### Screening films with (11-20) faces for a chosen electron affinity

Task: find which of 10 films with (11-20) faces had an electron affinity of 2.39 eV, within 0.04 eV. The electron affinity was calculated with PBE0 in the unnamed code, one candidate at a time. Before these runs, the structures had been relaxed using PBEsol. Known from previous calculations, the band gap of the candidates was as follows.

```
candidate          crystal structure    film  band gap (eV)
Pb5Te2Se2S(11-20)                R3m   6.6 Å           1.58
Sc2AlInN4(11-20)                R-3m   4.7 Å           1.91
LaAlO3(11-20)                   R-3c  10.7 Å           5.96
MgGaInO4(11-20)                  R3m   5.0 Å           3.86
Al2TeC(11-20)                    R3m  10.8 Å           1.92
AlGa4Sb5(11-20)                  R3m   8.7 Å           1.75
Sc3InN4(11-20)                  R-3m   8.0 Å           2.07
ScZnInO4(11-20)                  R3m   8.5 Å           4.19
AlIn4Sb2P3(11-20)                R3m   8.6 Å           2.27
ZnS(11-20)                    P6_3mc   3.8 Å           4.88
```

For films with (11-20) faces, earlier results showed band gap and electron affinity moving in opposite directions: where the band gap was larger, the electron affinity was mostly smaller. The candidates were chosen accordingly. The search began with ScZnInO4(11-20). Result: 2.52 eV. The last result was above the target. Next was ZnS(11-20), chosen for its larger band gap of 4.88 eV, and it gave 2.38 eV. The value fell within the tolerance, so the search ended with this crystal.